### Screening crystals that contain gallium for a chosen longitudinal speed of sound

Among 13 crystals that contain gallium, we look for one whose longitudinal speed of sound equals 5.9 km/s to within 0.2 km/s. The longitudinal speed of sound is calculated with SevenNet-0 in SevenNet 0.13.0, one candidate after another.

We already know the mean atomic mass of all the candidates, and it is given in the following table.

| candidate | structure | mean atomic mass (u) |
|---|---|---|
| MgGa2Te4 | I-4 | 96.31 |
| AlGa2Ag3Se6 | C2 | 80.32 |
| AlGa2PN2 | I-4m2 | 37.57 |
| Sc6GaInN8 | C2/m | 35.40 |
| Al3GaIn2P2N4 | P1 | 41.52 |
| Al6Ga2SbP7 | Cm | 39.99 |
| Cs4GaB3Se12 | P1 | 79.07 |
| Ga2CuAgSe4 | I-4 | 78.34 |
| Ga2O3 | R-3 | 37.49 |
| GaAlAs2 | I-42d | 61.64 |
| GaIn4As5 | Imm2 | 90.36 |
| Zr6Ga2Pt | P-62m | 97.99 |
| GaIn5As5P | Cm | 87.45 |

For crystals that contain gallium, earlier results suggest that the mean atomic mass and the longitudinal speed of sound tend to move in opposite directions: a higher mean atomic mass mostly comes with a lower longitudinal speed of sound. This helps us choose among the candidates.

For the first candidate, Ga2CuAgSe4, the longitudinal speed of sound comes to 3.7 km/s.

To raise the result, a candidate with a lower mean atomic mass is selected: Al3GaIn2P2N4 (41.52 u), giving 5.8 km/s.

That falls within the tolerance, so the search ends here with this crystal after two runs.